To locate the biaxial strain in the (111) plane at which InP (zinc blende) attains a minimum direct gap of 0.527 eV within 0.008 eV, we performed PBE calculations in GPAW at several settings. Only the settings -1.5, -0.75, 0, +0.75 and +1.5 % are admissible in the runs, which means that the search proceeds over these values alone.

At 0 %, the starting point of the search, the result is 0.474 eV. Since the value is too low and a single point cannot indicate which way to proceed, a second run at -1.5 % follows. It gives 0.526 eV. That is close enough to the target, so the search stops at this point, having taken two runs.